Runs with LDA in the unnamed plane-wave code were used to locate the isotropic strain at which the band gap of SnO2 (rutile) equals 1.37 eV to within 0.06 eV. The set of possible settings is fixed: -3, -2.4, -1.8, -1.2, -0.6 and 0 %.

The first run, at 0 %, gives 1.16 eV. The first result, taken at the outermost setting, was under the target. The search can only move one way from there, so −1.2 % followed, giving 1.58 eV. A linear estimate from the last two points puts the target near −0.60 %. The closest setting that can be run is −0.6 %, and it gives 1.37 eV. This is close enough to 1.37 eV, and the search ends after three runs.